I am looking for a crystal among 10 crystals that contain tin whose maximum zone-centre phonon frequency without LO shift is 607.3 cm⁻¹, within 40.0 cm⁻¹. Each candidate is calculated in turn with PBE in VASP 6.6.1. Earlier calculations provide the mean nearest-neighbour distance for all candidates, listed here.

| candidate | structure | mean nearest-neighbour distance (Å) |
|---|---|---|
| HfSnO4 | P2_1/m | 2.05 |
| Si3SnO8 | P3 | 1.65 |
| GeSnSe2 | Cm | 2.75 |
| Ca2SnO4 | Pbam | 2.18 |
| Si2SnO6 | C2 | 1.67 |
| ZnSnSe2 | P4/mmm | 3.01 |
| Ca2Sn | antifluorite | 3.28 |
| Al2Sn | antifluorite | 2.90 |
| RhSn | NiAs type | 2.70 |
| ZnSnAs2 | I-42d | 2.54 |

For crystals that contain tin, those whose mean nearest-neighbour distance is larger have mostly had a maximum zone-centre phonon frequency without LO shift that is lower, according to earlier results. That guides which candidate comes next.

Starting with ZnSnAs2, the maximum zone-centre phonon frequency without LO shift is 224.0 cm⁻¹.

That is too low, so the next candidate should have a smaller mean nearest-neighbour distance: HfSnO4, with 2.05 Å. It gives 664.5 cm⁻¹.

The last two results, on a straight line, call for a mean nearest-neighbour distance near 2.11 Å. Ca2SnO4 comes closest with 2.18 Å and gives 580.5 cm⁻¹.

The search is complete after three runs, since this crystal is the one that was looked for.